The strain along [010] under uniaxial stress at which Si2N2O (Cmc2_1) attains a given volume per atom

The task is to find the strain along [010] under uniaxial stress that brings the volume per atom of Si2N2O (Cmc2_1) to 12.247 Å³, within 0.010 Å³, with SevenNet-0 calculations in SevenNet. No settings other than 0, +1, +2 and +3 % were accessible to the calculations.

A first calculation at 0 % gives 12.178 Å³. The value so far is too low. Since stretching a crystal usually gives it more volume, the next setting is +2 %, which gives 12.314 Å³.

By a linear estimate from the last two runs, the target lies at about +1.0 %. The nearest setting, +1 %, yields 12.248 Å³. This falls within the tolerance, which concludes the search.